I looked for the biaxial strain in the (001) plane at which CeCo2Si2 (I4/mmm) has a volume per atom of 15.276 Å³, within 0.030 Å³. The runs used PBE in GPAW 26.7.0. Keep in mind that the settings are limited to -2, -1, 0, +1 and +2 %.

The first run, at +2 %, gave 15.571 Å³. The value is too high. From physics, stretching a crystal usually gives it more volume. So the next run uses 0 %. The result is 15.262 Å³.

This lies within the tolerance of the target. The search took two runs. Between the runs, an interpolation puts exactly 15.276 Å³ near +0.09 %.